We determine the share of Sc replaced by Mg at which ScAg (CsCl type) has a density of 6.212 g/cm³. The tolerance is 0.010 g/cm³. Calculations use PET-MAD-S 1.6 as implemented in UPET. Calculations are available only at 0, 25, 50, 75 and 100 %.

We begin with 75 %, which gives 6.111 g/cm³.
This value is too low. One run does not show the direction, so we try 25 %. It gives 6.214 g/cm³.
With this result inside the tolerance, the search stops.